### Share of Ta replaced by Nb as a means of setting the lattice parameter a of TaC (rock salt)

At which share of Ta replaced by Nb does the lattice parameter a of TaC (rock salt) come to 4.505 Å, within 0.001 Å? This question is addressed by PET-OMat-S calculations performed with UPET. The search is restricted to the discrete settings 0, 25, 50, 75 and 100 %.

A first run is performed at 25 % and gives 4.485 Å. With the result too low and only one point available, the trend cannot be inferred, so we also calculate at 50 %, obtaining 4.492 Å. The last two runs, joined by a straight line, indicate a setting of about 96 %. The nearest available choice is 100 %, returning 4.505 Å. The target is reproduced within the tolerance, and the search terminates at this point.